## The minimum direct gap of crystals of the CsCl type: a screening

Which of 9 crystals of the CsCl type has a minimum direct gap of 4.15 eV, within 0.10 eV? We calculate the minimum direct gap with TPSS in VASP 6.6.1, one candidate at a time. The following table collects the mean nearest-neighbour distance of the candidates, as earlier calculations give it.

| candidate | mean nearest-neighbour distance (Å) |
|---|---|
| CsI | 4.04 |
| RbBr | 3.63 |
| TlBr | 3.46 |
| TlI | 3.66 |
| InBr | 3.41 |
| InI | 3.61 |
| CsBr | 3.80 |
| RbI | 3.89 |
| NaI | 3.51 |

Among crystals of the CsCl type, a larger mean nearest-neighbour distance mostly goes with a larger minimum direct gap, as earlier results show. The search uses this to choose its candidates.

For InI, the first candidate, the calculated minimum direct gap is 1.13 eV. A larger mean nearest-neighbour distance should raise the value, so we try CsI (4.04 Å) and find 4.12 eV. This crystal is therefore the one the search looks for.